The question is which of 13 crystals of space group Cm has a formation energy of -2.5585 eV/atom, within 0.1000 eV/atom. The formation energy is calculated with vdW-DF-C09 in SIESTA, one candidate at a time. Below is the volume per atom of each candidate, taken from earlier calculations.

| candidate | volume per atom (Å³) |
|---|---|
| YBi2SbS6 | 24.90 |
| Al2GaInO6 | 10.90 |
| AlInO3 | 11.13 |
| YAl3P3N | 19.68 |
| Al2In3N5 | 13.51 |
| Ti2TeSe2S | 21.88 |
| InSbTe2S | 28.36 |
| AlGaO3 | 10.10 |
| Cd4HgSe5 | 28.05 |
| Cd2SeS | 26.75 |
| CuAgSi4P6 | 18.83 |
| MgZn2O3 | 11.93 |
| Ba2SrTi3O9 | 12.46 |

In earlier results for crystals of space group Cm, the formation energy was mostly higher where the volume per atom was larger. I took this as the guide for the search.

1. The first candidate is YAl3P3N, with a formation energy of -0.9349 eV/atom.
2. Above the target. AlGaO3 has a smaller volume per atom, 10.10 Å³, and gives -2.6104 eV/atom.

That meets the target of -2.5585 eV/atom, and the search stops after two runs.